**The effective electron mass across crystals of space group P3m1 and how to locate a target value**

Among 13 crystals of space group P3m1, we look for an effective electron mass of 0.33 mₑ, within 0.04 mₑ. The effective electron mass of each candidate is calculated in turn, with PBE in GPAW. The crystal structures were relaxed beforehand with a different method, PBEsol. The following table gives the minimum direct gap for each candidate, as obtained in earlier calculations.

| candidate | minimum direct gap (eV) |
|---|---|
| MgZnSe2 | 1.673 |
| Cd3SnTeSe3 | 0.712 |
| Ga2InAsP2 | 0.762 |
| La2LuYO6 | 4.231 |
| AlB2Sb2As | 1.370 |
| MgCdSe2 | 1.387 |
| MgHgSe2 | 0.307 |
| Si4SnC5 | 2.207 |
| MgZn4CdO6 | 0.383 |
| Zn2CdTeS2 | 0.359 |
| LaScO3 | 3.822 |
| AlBSbP | 1.295 |
| Sc3Al2InN6 | 1.397 |

We can use what is known about crystals of space group P3m1. In earlier results, those with a larger minimum direct gap mostly had a larger effective electron mass, and we choose the next candidate accordingly.

We begin with Sc3Al2InN6, which gives 0.42 mₑ. To bring the result down, we pick a crystal with a smaller minimum direct gap, namely AlB2Sb2As at 1.370 eV. The calculation gives 0.32 mₑ. This crystal is the one we were looking for, since its result lies within the tolerance of the target.